Screening longitudinal speeds of sound of crystals of space group P2_1/c

Using SevenNet-0 in SevenNet 0.13.0, candidates from 14 crystals of space group P2_1/c are calculated one after the other until one has a longitudinal speed of sound within 0.10 km/s of 4.08 km/s. Previous calculations give these volumes per atom for the candidates.

| candidate | volume per atom (Å³) |
|---|---|
| MgPdTe4 | 27.05 |
| TaNbO4 | 12.15 |
| LuScAl2S6 | 20.22 |
| MgCoTe4 | 24.82 |
| Na2CuSi2O6 | 13.46 |
| Na2CuGe2O6 | 14.86 |
| LuScAl2Se6 | 23.68 |
| HfZn2SiO6 | 10.00 |
| HfO2 | 11.63 |
| TiTaO4 | 11.54 |
| HfNbO4 | 12.55 |
| ScTaO4 | 12.02 |
| SrMgO4 | 12.37 |
| HfMoO4 | 12.53 |

Within crystals of space group P2_1/c, earlier results mostly pair a larger volume per atom with a lower longitudinal speed of sound. The selection follows this.

First candidate: Na2CuSi2O6, with a longitudinal speed of sound of 4.77 km/s. With the value too high, Na2CuGe2O6 comes next for its larger volume per atom of 14.86 Å³, and it gives 4.08 km/s. Close enough to 4.08 km/s. This crystal is the one, found after two runs.